### A target maximum zone-centre phonon frequency without LO shift among crystals that contain silicon

This part of the data set looks for a crystal among 11 crystals that contain silicon whose maximum zone-centre phonon frequency without LO shift is 950.09 cm⁻¹, to within 20.00 cm⁻¹. Candidates are calculated one after the other with r2SCAN in the unnamed code. For each candidate, the volume per atom is already available from earlier calculations and is collected in the table that follows.

```
candidate   structure  volume per atom (Å³)
NbSi2          I4/mmm                 14.65
TaWSi2          P-6m2                 15.39
ZnAu2SiS4      Pmn2_1                 21.14
HfSi             Cmmm                 17.51
Si3GeO8          Pmmm                  8.17
Si7PbC8          P3m1                 11.20
SiGe2SnO8        Pmmm                  9.67
ZrTaCo4Si4       Cmmm                 12.84
W2MoSi6          C2/m                 13.40
LaTaSi2O8       I-4m2                 11.80
Mo2SiP          P-6m2                 14.60
```

Earlier results for crystals that contain silicon show that those with a larger volume per atom mostly have a lower maximum zone-centre phonon frequency without LO shift, and this guided the choice of candidates.

For Mo2SiP, the first crystal tried, the result is 445.33 cm⁻¹. Since the value lies below the target, the search moves to a smaller volume per atom and takes Si3GeO8 (8.17 Å³), which yields 945.65 cm⁻¹. The target is met by Si3GeO8, with 945.65 cm⁻¹. This took two runs in all.